Screening crystals that contain fluorine by band gap

Among 9 crystals that contain fluorine, one with a band gap of 2.0 eV is sought, within 0.2 eV. The band gap comes from PBEsol runs in Quantum ESPRESSO, one candidate after the other. From earlier calculations, the formation energy is known for every candidate:

| candidate | formation energy (eV/atom) |
|---|---|
| SrPb2F6 (P-3m1) | −2.892 |
| Cs2HfF6 (P-3m1) | −3.485 |
| Cs2ClF (P4/mbm) | −2.296 |
| BaCuSF (P4/nmm) | −2.089 |
| Li2MnF6 (P-31m) | −2.667 |
| CsRbTiF6 (P3m1) | −3.295 |
| LiIn2F6 (P321) | −2.436 |
| YBi2O4F (P4/mmm) | −2.211 |
| PdF2 (rutile) | −1.016 |

Earlier results for crystals that contain fluorine suggest that a higher formation energy usually comes with a smaller band gap. The search uses this.

The first candidate is CsRbTiF6, with a band gap of 5.0 eV.

The last result is too high. A higher formation energy points to LiIn2F6 (−2.436 eV/atom), which gives 0.0 eV.

Linear estimate: a formation energy of about −2.780 eV/atom. Nearest remaining candidate: SrPb2F6, at −2.892 eV/atom. Result: 4.6 eV.

A linear estimate from the last two results gives a formation energy of about −2.634 eV/atom. The closest remaining candidate is Li2MnF6, with −2.667 eV/atom. It gives 2.1 eV.

The result lies within the tolerance, so this is the crystal being sought.